## Density of Cs2SnPbBr6 (P4/mmm) as a function of share of Br replaced by I

At which share of Br replaced by I does Cs2SnPbBr6 (P4/mmm) attain a density of 4.630 g/cm³, within a tolerance of 0.010 g/cm³? Calculations with revPBE+D3(BJ) in SIESTA are used to answer this. The set of admissible settings is restricted to 0, 16.7, 66.7, 83.3 and 100 %.

Starting at 16.7 %, the value obtained is 4.466 g/cm³.

The result lies below the target. To establish which way the value moves, a further run is made at 83.3 %. It yields 4.637 g/cm³. As this lies within the tolerance, the search terminates here.